The question is which biaxial strain in the (0001) plane gives FeRuBi2O6 (R3) a volume per atom of 12.229 Å³, with a tolerance of 0.006 Å³. Runs with PBEsol in VASP 6.6.1 settle it. The calculations cover only the settings 0, +1, +2 and +3 %.

The search opens with a run at 0 %. It yields 12.109 Å³. So far the value is too low. Given that stretching a crystal usually gives it more volume, the search turns to +2 %, where the calculation yields 12.180 Å³. A linear estimate from the last two runs places the target near +3.4 %. We run at +3 %, the closest available setting, and obtain 12.227 Å³. The result is close enough to the target of 12.229 Å³, so no further run is needed.